Target: a mean nearest-neighbour distance of 2.57 Å (tolerance 0.01 Å) for TiS2 (single layer), adjusted through the share of S replaced by Se. Method: SevenNet-0, SevenNet 0.13.0. Calculations are available only at 0, 25, 50, 75 and 100 %.

The initial calculation at 25 % yields 2.46 Å. This is below the target. A single run does not show which direction to take, so a second run was made at 75 %, giving 2.50 Å.

Moving on in the same direction to 100 % gives 2.57 Å. This is within the tolerance, and the search ends after three runs.